Candidates among crystals that contain germanium with a prescribed band gap

A crystal with a band gap of 0.53 eV, to within 0.06 eV, is to be found among 12 crystals that contain germanium. Each candidate is calculated in turn with optB88-vdW in VASP 6.6.1. The geometries were taken from an earlier relaxation with PBE. Known values of the mean atomic mass for the candidates are given in the following table.

```
candidate     structure  mean atomic mass (u)
Si3Ge              P2/m                  39.2
TiSiGe             F222                  49.5
Ge4SeS3              Cm                  58.2
Ti3GeO8            Cmmm                  28.7
SiGeSnO6             P2                  35.0
Ti2Ge3SnO9       P4/mmm                  38.4
Be2Ge2As3P           Pm                  52.4
MnNiGe             Pnma                  62.1
PtGe               Pnma                 133.9
ZrGeO4            P-4m2                  38.0
Ge4SeS3              Pm                  58.2
Ge2Pb2Te2SeS       Pmm2                 115.7
```

The choice was guided by earlier results for crystals that contain germanium, in which the band gap is mostly smaller where the mean atomic mass is higher.

TiSiGe is calculated first. A band gap of 0.00 eV is obtained. A crystal with a lower mean atomic mass is required, as the last value is too low. SiGeSnO6, whose mean atomic mass is 35.0 u, yields 2.66 eV. With the result too high, Si3Ge is taken next, as its mean atomic mass of 39.2 u is higher. It gives 0.51 eV. The target of 0.53 eV is matched within the tolerance by this crystal, and the search was closed after three runs.